At which share of Ga replaced by Al does the electronic permittivity of Ga2HgSe2 (R-3m) reach 6.62, within 0.04? Calculations with r2SCAN in the unnamed code are used to find it. The available settings are 0, 25, 50, 75 and 100 %, and runs at any other setting are not possible.

Run 1, at 100 %: 6.05. Too low at the extreme setting, so the next run moves inward. At 50 % the result is 6.36.

From the last two runs, a linear estimate gives roughly 8 %. The closest setting that can be used is 0 %. It yields 6.86. A straight line through the last two runs reaches the target at about 24 %. The nearest available setting is 25 %, which gives 6.62. This is within the tolerance, and the search ends after four runs.